The aim was a volume per atom of 27.51 Å³ for Ge2Se3S (C2), with a tolerance of 0.06 Å³, reached by varying the biaxial strain in the (001) plane. All runs were done in VASP 6.6.1 at the r2SCAN level. Runs were available for -2.4, -1.2, 0, +1.2 and +2.4 %, and only for these.

The first run, at -2.4 %, gave 26.51 Å³. The result up to this point was too low, and stretching a crystal usually gives it more volume. The search accordingly moved to -1.2 %, where the value was 26.82 Å³. The straight line through the last two points crossed the target at about +1.5 %. At +1.2 %, the nearest setting, the result was 27.47 Å³. This was within the tolerance, and the search ended after three runs.